Among 15 crystals that contain tantalum, we want one whose formation energy comes to −0.147 eV/atom, within 0.030 eV/atom. The calculations use PBEsol in GPAW 26.7.0, one candidate at a time.

Each candidate's mean nearest-neighbour distance is known from earlier calculations, as shown in this table:

```
candidate,mean nearest-neighbour distance (Å)
TaNbC (P2/m),2.1780
ScTaO4 (P-4m2),2.0150
TaAgS3 (R3c),2.3551
Hf4Ta5VSi6 (P3),2.6089
Zr2TaC3 (P-6m2),2.1870
TaPt (P4/mmm),2.7928
TaMoCN (Cm),2.1681
HfTaNb2C4 (I-4m2),2.2322
Ta3Nb5 (Pmmm),2.8239
TaCo2Ag (P4/mmm),2.5967
Ta6Si2Ge (P-62m),2.6220
TaNbWSi6 (Fmm2),2.6422
Ta2NbW3C5 (P1),2.1217
TaNbMo2 (P2/m),2.7403
TiTaW2Mo4 (R-3m),2.7114
```

Earlier results tell us something useful about crystals that contain tantalum: when the mean nearest-neighbour distance is larger, the formation energy is mostly higher as well. This guides which candidate we pick.

1. We start with TaNbWSi6. Its formation energy comes out as −0.507 eV/atom.
2. The value is below the target. We move to a larger mean nearest-neighbour distance and pick TaNbMo2, with 2.7403 Å, which gives −0.094 eV/atom.
3. The linear estimate from the last two results is a mean nearest-neighbour distance of about 2.7277 Å. Among those left, TiTaW2Mo4 is nearest at 2.7114 Å, and its result is −0.141 eV/atom.

With −0.141 eV/atom for TiTaW2Mo4, we have reached the target of −0.147 eV/atom, after three runs.